### Electronic permittivity of ZrPI (P3m1) as a function of share of Zr replaced by Hf

We search for the share of Zr replaced by Hf that brings the electronic permittivity of ZrPI (P3m1) to 11.45. The tolerance is 0.06. All runs use PBE+D3(BJ) in the unnamed plane-wave code. The settings available for runs are 0, 25, 50, 75 and 100 %, and no others.

At 0 %, the first run yields 12.56. The first run sat at the edge of the available settings. Its value came out too high. All remaining candidates lie on one side, and 25 % is next. It yields 12.23. A straight line through the last two runs reaches the target at about 84 %. The nearest available setting is 75 %. It gives 11.60. The direction was right, the step too short. So we continue to 100 %. The result is 11.28. The search ends without a match. Settings 75 % and 100 % are neighbours, and 11.45 falls between their results. Neither lies within the tolerance. Closest is 75 %, which gives 11.60. Interpolating between the two results gives about 87 %.